Target: a mean nearest-neighbour distance of 2.269 Å (tolerance 0.002 Å) for CoNi2PdSi4 (Pm), to be reached by adjusting the biaxial strain in the (001) plane. Method PBEsol, code Quantum ESPRESSO. Runs are possible at -3, -1.5, 0, +1.5 and +3 % only.

A first calculation at 0 % yields 2.284 Å. The current value is too high. Since stretching a crystal usually moves its atoms apart, the next run uses -3 %, which gives 2.268 Å. This is within the tolerance, and the search ends after two runs.